The question here is which of 12 crystals that contain germanium has a minimum direct gap of 1.19 eV, to within 0.10 eV. I calculated the minimum direct gap of the candidates one after another with revPBE, using GPAW. I took the crystal structures from earlier relaxations performed with PBE.

The candidates and their known mean atomic masses are shown in the table below.

\begin{tabular}{lrr}
\hline
candidate & structure & mean atomic mass (u) \\
\hline
Ge3N4 & P6\_3/m & 39.1 \\
TiGe2SnO6 & Pmm2 & 40.8 \\
SiGeSn2O8 & Cmm2 & 38.8 \\
SiGeO4 & P-42\_1m & 27.5 \\
SiGeO4 & P2\_1 & 27.5 \\
SiGeS4 & P2\_1 & 38.2 \\
ZrGeO4 & Cmmm & 38.0 \\
SiGeO4 & Cmmm & 27.5 \\
SiGeO4 & C222\_1 & 27.5 \\
TiGeO4 & P2\_1/c & 30.7 \\
MgCdSiGeO6 & R3 & 33.3 \\
In4GeO8 & C2/m & 50.8 \\
\hline
\end{tabular}

I chose candidates using a trend seen in earlier results for crystals that contain germanium: those with a higher mean atomic mass mostly have a smaller minimum direct gap.

The search opened with TiGeO4, which yielded 1.54 eV.

The value exceeds the target. I therefore chose a candidate with a higher mean atomic mass, namely MgCdSiGeO6 (33.3 u), and obtained 2.95 eV.

With MgCdSiGeO6, the value went the wrong way, despite the rule of thumb. I conclude that the mean atomic mass is not all that counts, and I continued with the remaining candidates. With the result too high, I selected Ge3N4, which has a higher mean atomic mass of 39.1 u. It yielded 1.85 eV.

A linear estimate from the last two results places the target near a mean atomic mass of 42.6 u. The nearest remaining candidate is TiGe2SnO6, with 40.8 u, which gave 2.06 eV.

The result for TiGe2SnO6 moved away from the target, contrary to the rule of thumb, so the mean atomic mass is evidently not all that matters. I continued the search nonetheless. With the result too high, I selected In4GeO8, which has a higher mean atomic mass of 50.8 u. It yielded 1.20 eV.

With this result inside the tolerance, I identified this crystal as the one sought.